**Searching crystals that contain sulfur for a wanted band gap**

Take 12 crystals that contain sulfur. We look for a band gap of 1.952 eV, with a tolerance of 0.100 eV. We calculate one crystal after another with PBE0@PBE in GPAW 26.7.0. The structures were relaxed beforehand. That was done with PBE. The mean atomic mass is available for all candidates. Here are the values:

```
candidate	mean atomic mass (u)
AuBS2 (I-42d)	68.0
CdS (zinc blende)	72.2
BiS2 (C2/m)	91.0
NaNbS3 (R3m)	42.4
Zn4TeSe2S (P3m1)	72.4
GaHgS2Cl (P2/m)	74.0
Ge3TeSeS (Cm)	76.1
BaPbSO5 (Cm)	57.1
Cd2SeSO8 (Pm)	38.7
Ba2Hf2SO5 (Pmmm)	74.4
Mg2SO (P4/mmm)	24.2
Zn3CdSeS3 (Cm)	60.5
```

Here is a rule of thumb for crystals that contain sulfur. When the mean atomic mass is higher, the band gap is mostly smaller. Earlier results support this, and we use it to choose. First up is CdS, which gives 2.638 eV. The result is too high, so the next mean atomic mass should be higher. Ge3TeSeS has 76.1 u. It gives 1.458 eV. The value is below the target. Next comes a crystal with a lower mean atomic mass: Zn4TeSe2S, at 72.4 u. Its result is 1.896 eV. This is close enough to 1.952 eV. So this crystal is the one we wanted.